### Using the strain along [001] under uniaxial stress to bring the volume per atom of Mn3O4 (I4_1/amd) to a wanted value

Problem: at which strain along [001] under uniaxial stress does the volume per atom of Mn3O4 (I4_1/amd) reach 11.924 Å³, within 0.004 Å³? We answer this with MACE-MPA-0 calculations in MACE 0.3.16. Calculations are available only at the following settings: -2.25, -1.5, -0.75 and 0 %.

To start, we try 0 %, which gives 11.979 Å³.

The value so far is too high. Because stretching a crystal usually gives it more volume, the next setting should lie on the side this indicates, so we try -0.75 %. It gives 11.950 Å³.

Drawing a straight line through the last two points gives an estimate of about -1.42 %. We run the nearest setting, -1.5 %, and get 11.922 Å³.

This is within the tolerance, so the search ends.